For Al2Ga2SnO8 (C2/m), we are looking for the biaxial strain in the (100) plane that gives a density of 4.834 g/cm³ within 0.009 g/cm³. Each run is a PET-OMat-S calculation in UPET. We can carry out the calculations at -1, 0, +1 and +2 %, and at no other settings.

The first run, at 0 %, gives 4.860 g/cm³.

So far the result is too high. Since stretching a crystal usually lowers its density, we moved to +1 % next, and that gave 4.817 g/cm³. This search finds no suitable setting. The results for 0 % and +1 %, which are neighbours, enclose 4.834 g/cm³ without either falling inside the tolerance. +1 % gets closest, with 4.817 g/cm³, and a linear interpolation suggests about +0.6 % would be needed.